At which biaxial strain in the (001) plane does the volume per atom of CoCuSi2 (Pmc2_1) reach 12.038 Å³, within 0.020 Å³? This is answered here by calculations with PBEsol in VASP 6.6.1. For reference, the available settings are -1, 0, +1 and +2 %, and no others.

A first run is made at +2 %. The result is 12.428 Å³. The value so far is too high. Since stretching a crystal usually gives it more volume, the next run moves to +1 %, which gives 12.315 Å³. From the last two runs, a linear estimate gives roughly -1.5 %. The next run is at -1 %, the nearest available setting, with a result of 12.041 Å³. The value is now close enough to 12.038 Å³, and the search ends after three runs.

Below, the runs described in this text are set out in the order they were done.

| strain (%) | volume per atom (Å³) |
|---|---|
| 2 | 12.428 |
| 1 | 12.315 |
| -1 | 12.041 |